The aim is the strain along [010] under uniaxial stress at which the band gap of Nb2MoO8 (Cmm2) comes to 10.520 eV, within 0.010 eV. The runs use Hartree-Fock in VASP 6.6.1. Structures come from a prior relaxation with HSE06. Calculations are available only at -3.6, -2.4, -1.2 and 0 %.

A first calculation at -2.4 % returns 10.692 eV.

Above the target, and with one run the way to go is unclear. The run at 0 % gives 10.521 eV. The result lies close enough to 10.520 eV, within the tolerance, and the search is complete.